The task was to identify which of 10 crystals that contain germanium has a minimum direct gap of 6.3 eV within 0.2 eV. The minimum direct gap was computed successively for individual candidates with HSE06@PBE in GPAW. Structural relaxation had been carried out beforehand using PBE.

For all candidates, the mean atomic mass is known in advance, as listed below.

| candidate | mean atomic mass (u) |
|---|---|
| Ge2SnTeSe2 (P3m1) | 91.6 |
| SiGe (Pmma) | 50.4 |
| Ge3Sn2Te5 (C2/m) | 109.3 |
| Si3Ge3N8 (R3) | 29.6 |
| GeSnO3 (Amm2) | 47.9 |
| Hf2SiGeO8 (Cmmm) | 48.8 |
| ZrHfGe2S8 (P2) | 56.0 |
| SiGeO4 (P2/c) | 27.5 |
| Ge3N4 (P31c) | 39.1 |
| SiGeCO6 (P2) | 23.2 |

The choice of candidates was guided by earlier results for crystals that contain germanium, in which a higher mean atomic mass mostly goes with a smaller minimum direct gap. The first candidate, Ge3N4, gives a minimum direct gap of 3.4 eV. With the value below the target, the search moved to SiGeCO6, a crystal with a lower mean atomic mass (23.2 u), which gives 6.2 eV. As this value matches the target within the tolerance, the search ends with this crystal, after two runs in total.